Which share of N replaced by C gives TaWN2 (Pmm2) the desired lattice parameter c

We ask at which share of N replaced by C the lattice parameter c of TaWN2 (Pmm2) reaches 5.127 Å, within 0.006 Å. PBEsol calculations in VASP answer this. Calculations are available only at 0, 25, 50, 75 and 100 %.

We start at 25 %. This gives 5.039 Å.

This is too low. One run does not show which way to go. A second run at 75 % gives 5.089 Å.

This moves toward the target but falls short. At 100 %, further on, the result is 5.129 Å.

This is within the tolerance of the target, so the search stops.